The aim is to find the strain along [0001] under uniaxial stress at which BaSi2 (CdI2 type) has a minimum optical phonon frequency of 135.01 cm⁻¹, to within 0.60 cm⁻¹. Calculations were performed with r2SCAN using VASP. Results exist for the settings -2.4, -1.2, 0, +1.2 and +2.4 % only. Intermediate settings were not computed.

Starting at 0 %, the value obtained is 138.56 cm⁻¹. Being too high, the result calls for a second run. With no direction known from one run, -1.2 % is chosen, giving 141.69 cm⁻¹. On a straight line through the last two results, the target lies at approximately +1.4 %. At +1.2 %, the closest available setting, the value is 135.32 cm⁻¹. This is within the tolerance, and the search ends here.